Setting the minimum optical phonon frequency of ZrO2 (fluorite) by pressure

At which pressure does the minimum optical phonon frequency of ZrO2 (fluorite) reach 264.37 cm⁻¹, within 3.00 cm⁻¹? Calculations with PBEsol in ABINIT 10.8.3 answer this question. Only the following settings are available for the runs: 0, 4, 8, 12 and 16 GPa.

A first run at 0 GPa results in 245.77 cm⁻¹.

A value that is too low, from a first run at an extreme setting, leaves settings on one side only. Next in line was 4 GPa, which gave 262.95 cm⁻¹.

With this, the search is complete after two runs.